Which of these 12 crystals that contain strontium has an exciton binding energy of 0.66 eV, to within 0.04 eV? To find out, we calculate the exciton binding energy for one candidate at a time, using HSE06+BSE in VASP 6.6.1. The crystal structures used here were relaxed beforehand with a different method, HSE06.

The following table gives one value per candidate: its refractive index at 589 nm with excitons, as found in earlier calculations.

| candidate | refractive index at 589 nm, with excitons |
|---|---|
| SrZrO3 (R-3c) | 2.12 |
| Sr2ZrHfO6 (I4/m) | 2.16 |
| BaSrHf2O6 (Imm2) | 2.15 |
| SrTiO3 (I4/mcm) | 2.49 |
| SrZrO3 (Imma) | 2.10 |
| SrO2 (I4/mmm) | 1.89 |
| SrHfO3 (R-3c) | 2.06 |
| SrF2 (fluorite) | 1.56 |
| SrTiO3 (R-3c) | 2.52 |
| SrWO4 (I4_1/a) | 1.94 |
| BaSrZr2O6 (Imm2) | 2.21 |
| SrHfO3 (I4/mcm) | 2.13 |

When we choose among the candidates, a pattern from earlier results helps. In crystals that contain strontium, those with a higher refractive index at 589 nm with excitons mostly have a smaller exciton binding energy.

We begin the search with SrF2. The result is 1.37 eV. To bring the value down, a crystal with a higher refractive index at 589 nm with excitons is needed. SrO2, with a refractive index at 589 nm with excitons of 1.89, gives 1.55 eV. This is further from the target than before, which the rule of thumb did not predict for SrO2. Clearly, other things besides the refractive index at 589 nm with excitons play a part. We keep searching. Since the value exceeds the target, the next candidate should have a higher refractive index at 589 nm with excitons. The calculation for BaSrZr2O6, whose refractive index at 589 nm with excitons is 2.21, gives 0.51 eV. If we draw a straight line through the last two results, it reaches the target at a refractive index at 589 nm with excitons of roughly 2.16. The closest remaining candidate is Sr2ZrHfO6 (2.16), which gives 0.56 eV. Too low, so next comes SrZrO3 (R-3c) with a lower refractive index at 589 nm with excitons of 2.12, giving 0.61 eV. Too low. So the next pick has a lower refractive index at 589 nm with excitons. SrZrO3 (Imma), with 2.10, gives 0.64 eV. Because this result is within the tolerance, this crystal is the one we were looking for.